Which of the films that contain silicon has the wanted ionisation energy?

We look for a crystal with an ionisation energy of 8.07 eV, within 0.20 eV. There are 11 films that contain silicon to choose from. Each candidate is calculated on its own, with HSE06@PBE in GPAW. The structures used here come from an earlier relaxation with LDA, which is another method.

The table below shows the band gap for each candidate. These values come from earlier calculations.

| candidate | crystal structure | film | band gap (eV) |
|---|---|---|---|
| Si2N2O(010) | Cmc2_1 | 8.2 Å | 4.5 |
| ZrSiO4(110) | I4_1/amd | 7.0 Å | 6.3 |
| SiGe3(10-10) | P6_3mc | 6.8 Å, H-capped | 1.7 |
| LiSi2N3(110) | Cmc2_1 | 9.1 Å | 5.0 |
| SiGe(001) | Pmma | 16.5 Å, H-capped | 1.4 |
| HfSiO4(010) | Cmmm | 9.7 Å | 3.1 |
| ZnSiN2(11-20) | R3m | 9.1 Å | 2.6 |
| SiC(10-10) | wurtzite | 8.0 Å, H-capped | 3.9 |
| In2Si2O7(110) | C2/m | 15.4 Å | 4.4 |
| HfSiC2(11-20) | P3m1 | 8.3 Å | 2.0 |
| SiO2(110) | C222_1 | 12.9 Å | 4.2 |

Which candidate comes next? For films that contain silicon, earlier results help. A larger band gap there mostly means a higher ionisation energy.

1. The search begins with In2Si2O7(110), which gives 8.65 eV.
2. This is too high. So we pick a crystal with a smaller band gap: SiC(10-10), with 3.9 eV. It gives 5.61 eV.
3. A straight line through the last two results puts the target at a band gap of about 4.3 eV. Of the crystals left, SiO2(110) comes nearest, with 4.2 eV. It gives 8.12 eV.

For SiO2(110) we get 8.12 eV. This is close enough to 8.07 eV, so we stop here.